Matching the density of ReMoO6 (P4/mmm) to a target value through the biaxial strain in the (001) plane

Calculations with PBE in SIESTA are used to find the biaxial strain in the (001) plane at which ReMoO6 (P4/mmm) has a density of 5.915 g/cm³, to within 0.020 g/cm³. Calculations are available for -2, -1, 0, +1 and +2 % only.

The first calculation, at +2 %, results in 5.501 g/cm³. It is known that stretching a crystal usually lowers its density. As the current value is too low, +1 % is run next and gives 5.603 g/cm³. A straight line through the last two runs reaches the target at about -2.1 %. The nearest available setting, -2 %, gives 5.924 g/cm³. With this, the tolerance is satisfied. In total, three runs were made.